I want to find which of the 9 crystals that contain indium reaches a band gap of 2.2 eV, within 0.1 eV. To answer this I calculate one candidate at a time with HLE16 in VASP. I did not relax the structures in this step. They had been relaxed with r2SCAN beforehand. The mean atomic mass of each candidate is known in advance, as listed here.

| candidate | structure | mean atomic mass (u) |
|---|---|---|
| Ga5In3Sb8 | I-4m2 | 104 |
| ScIn3O6 | R3 | 49 |
| YIn3O6 | R3 | 53 |
| In2O3 | R-3c | 56 |
| In6SbAsP4 | C222 | 84 |
| AlIn3O6 | R3 | 47 |
| In5As3P2 | R3m | 86 |
| GaIn3O6 | R3 | 51 |
| Ga7InSb8 | F-43m | 99 |

Earlier results for crystals that contain indium show that those with a higher mean atomic mass mostly have a smaller band gap. This relation guides the choice among the candidates.

First run: Ga5In3Sb8, giving 0.0 eV. That is too low, so the next candidate should have a lower mean atomic mass. I chose YIn3O6, whose mean atomic mass is 53 u. It gives 3.0 eV. Since the result is above the target, I picked a crystal with a higher mean atomic mass: In2O3, at 56 u. It gives 2.2 eV. The result meets the target value 2.2 eV, so this is the crystal I was looking for.